We seek the biaxial strain in the (110) plane for which the calculated minimum direct gap of Na2S (antifluorite) equals 2.540 eV within 0.010 eV. All runs use PW91 in VASP 6.6.1. Calculations are available only at the following settings: -3, -1.5, 0, +1.5 and +3 %.

The first run, at -1.5 %, gives 2.506 eV. The value is below the target. Since a single point gives no direction, a second run follows at +1.5 %. It gives 2.361 eV. The step was in the wrong direction. We go to the other side, to -3 %, and obtain 2.536 eV. This meets the target of 2.540 eV within the tolerance. The search is complete.